NbNi3 (I4/mmm): vary biaxial strain in the (001) plane until the density is 9.14 g/cm³ (tolerance 0.01 g/cm³). Calculated with r2SCAN using VASP 6.6.1. Runs are available only at -1.5, -0.75, 0, +0.75 and +1.5 %.

Start at 0 %. Result: 9.27 g/cm³. Because stretching a crystal usually lowers its density, a value that is too high calls for a step toward +1.5 %. Run at +1.5 %: 9.14 g/cm³. That meets the tolerance. No further runs needed.